### Zr3GeO8 (Pmmm): finding the right strain along [010] under uniaxial stress for a target band gap

Take Zr3GeO8 (Pmmm). Which strain along [010] under uniaxial stress gives it a band gap of 2.00 eV, to within 0.01 eV? We'll find out by running LAK in VASP. Runs are possible at 0, +1, +2 and +3 %. That's the full list.

Start with +2 %. It comes out at 1.92 eV. The value is too low. To see which way it moves, we need a second run. At +3 % it's 1.88 eV. Put a straight line through those two points. The target sits at roughly 0.0 %. We run 0 %, the nearest setting, and get 2.00 eV. That is close enough to 2.00 eV. The search is done after three runs.